Among 9 crystals of three elements, a crystal with a Young's modulus of 154.84 GPa is sought, with a tolerance of 9.00 GPa. Each candidate is calculated in turn, using MACE-MPA-0 in MACE 0.3.16. For each candidate, the volume per atom is available from earlier calculations. The table that follows gives these values.

```
candidate        volume per atom (Å³)
Al4SiO8 (C2/m)                    9.8
HfNiSi4 (R-3m)                   15.5
In5As4P (Cm)                     29.0
TaNb3P4 (Imm2)                   15.5
TaNb3P4 (C2)                     15.5
Zr3HfO8 (P2)                     12.9
Nb6HgSn (Pm-3)                   18.9
La3AlO6 (Cm)                     14.9
Cs5AuSb2 (R-3m)                  46.3
```

Earlier results for crystals of three elements show that those with a larger volume per atom mostly have a lower Young's modulus. This guides the choice of candidates.

The first candidate, Cs5AuSb2, gives 15.53 GPa.

Since the result is too low, In5As4P is chosen next for its smaller volume per atom of 29.0 Å³. It yields 58.98 GPa.

A result that is too low calls for a smaller volume per atom. The candidate HfNiSi4 has 15.5 Å³. It yields 148.71 GPa.

The target was 154.84 GPa, and this result lies within the tolerance. This crystal is therefore the one that was sought.